# Finding the biaxial strain in the (0001) plane that gives Mo2TeSe3 (P3m1) a chosen volume per atom

The target is a volume per atom of 21.800 Å³ for Mo2TeSe3 (P3m1), within 0.060 Å³, and the variable to adjust is the biaxial strain in the (0001) plane. Each run was a calculation with SevenNet-0+D3(BJ) in SevenNet. For this part of the report, the only settings that could be modelled were -2.4, -1.2, 0, +1.2 and +2.4 %.

A first run was made at 0 %, and the result is 21.209 Å³. It is known that stretching a crystal usually gives it more volume. As the result up to this point was too low, this pointed towards +2.4 %, which gave 21.838 Å³. The run at +2.4 % gives 21.838 Å³, close enough to 21.800 Å³, and the search stopped here after two runs. Interpolation between the runs places exactly 21.800 Å³ at about +2.26 %.